## Finding the biaxial strain in the (001) plane that gives MgAg3 (Cu3Au type) the wanted Fermi velocity

In this exercise, the biaxial strain in the (001) plane is varied until the Fermi velocity of MgAg3 (Cu3Au type) lies within 0.03 ×10⁵ m/s of 12.55 ×10⁵ m/s. The Fermi velocity is calculated with PBEsol in VASP. Runs can only be set up at the following settings: 0, +0.5, +1 and +1.5 %.

Starting at 0 %, the result is 12.68 ×10⁵ m/s. Since the starting setting was an extreme one and its result came out too high, the search can only move in one direction. Trying +0.5 % gives 12.56 ×10⁵ m/s. With this, the result is within the tolerance and we stop after two runs.